Problem: find the strain along [110] under uniaxial stress at which the volume per atom of Cr4AlCuTe8 (F-43m) reaches 26.57 Å³ within 0.02 Å³. The volume per atom is calculated with MACE-MPA-0 in MACE. Only the settings -2.4, -1.2, 0, +1.2 and +2.4 % can be computed.

At 0 % the calculation yields 26.49 Å³.
It is known that stretching a crystal usually gives it more volume. With the present value too low, the next run uses +2.4 % and gives 26.68 Å³.
A straight line through the two most recent runs puts the target at roughly +1.0 %. The next run uses +1.2 %, the closest possible setting, and yields 26.58 Å³.
The deviation from 26.57 Å³ is within the tolerance. The search is complete after three runs.

A complete record of the runs, in the order carried out, is given below.

| strain (%) | volume per atom (Å³) |
|---|---|
| 0 | 26.49 |
| 2.4 | 26.68 |
| 1.2 | 26.58 |